Selection of a crystal with a given ionisation energy from films with (100) faces

This page records a search among 14 films with (100) faces for an ionisation energy of 5.67 eV, within 0.06 eV. Each candidate is calculated in turn with PBEsol+D3(BJ) in GPAW. The crystal structures had been relaxed with r2SCAN before these calculations. The band gap of each candidate, known from earlier calculations, is listed in the table below.

| candidate | crystal structure | film | band gap (eV) |
|---|---|---|---|
| CsBaI3(100) | Pnma | 9.1 Å | 3.65 |
| Ge2Sn(100) | C2/m | 6.3 Å, H-capped | 0.86 |
| Al4GaP5(100) | Imm2 | 7.8 Å | 1.37 |
| Ga2InSb3(100) | I-4m2 | 8.8 Å | 0.49 |
| Ga2SeS(100) | Pmn2_1 | 9.3 Å | 1.10 |
| Ga3Sb2As(100) | I-4m2 | 8.5 Å | 0.51 |
| Ga5As4P(100) | Imm2 | 6.0 Å | 0.31 |
| In3As2P(100) | I-4m2 | 8.5 Å | 0.91 |
| Al3As2P(100) | I-4m2 | 4.0 Å | 2.05 |
| Si5C(100) | I-4m2 | 3.6 Å, H-capped | 0.86 |
| Al2O3(100) | C2/m | 11.5 Å | 4.47 |
| Ga5As3P2(100) | Imm2 | 5.9 Å | 0.31 |
| AlGaInN3(100) | P2_1 | 9.8 Å | 1.34 |
| Cd2TeSe(100) | P4/nmm | 8.3 Å | 0.91 |

The candidates were chosen with the help of a trend seen in earlier results for films with (100) faces: where the band gap is larger, the ionisation energy is mostly higher as well. The search is started with AlGaInN3(100). Its ionisation energy is found to be 5.44 eV. Since the value is too low, a larger band gap is looked for. Al3As2P(100) (2.05 eV) is chosen and gives 5.63 eV. Since the result lies within the tolerance of the target, the search among the crystals is ended here, after two runs.